The question for KNbO3 (R3m) is at which shear strain between [11-20] and [1-100] its minimum direct gap reaches 4.44 eV, within 0.01 eV. We answer it with r2SCANh calculations in VASP 6.6.1. The setup allows runs at 0, +1.5, +3 and +4.5 % only, and nothing in between.

At 0 %, the starting point, the result is 4.48 eV. The first run already used the setting at the end of the range, and its value came out too high. Only settings on one side remain, so the next run used +3 %, which gave 4.33 eV. A straight line through the last two runs reaches the target at about +0.8 %. The nearest setting available is +1.5 %, and it gives 4.44 eV. That meets the target of 4.44 eV within the tolerance, which ends the search after three runs.